The goal is a transverse strain of -0.52 % for BaSrO2 (P-6m2), with a tolerance of 0.05 %, and the setting we vary is the strain along [11-20] under uniaxial stress. Each run is an AM05 calculation in SIESTA 5.4.2. We can only run the calculation at a fixed set of settings, namely -2, -1, +1 and +2 %.

So first we try +1 %. That gives -0.28 %. The value so far is too high. We know that a crystal that is stretched in one direction usually shrinks across it, so the next setting should lie on the side that corrects this. That points to +2 %, which gives -0.55 %. So the result falls within the tolerance, and the search is finished after two runs. If we interpolate between the runs, exactly -0.52 % would come at about +1.89 %.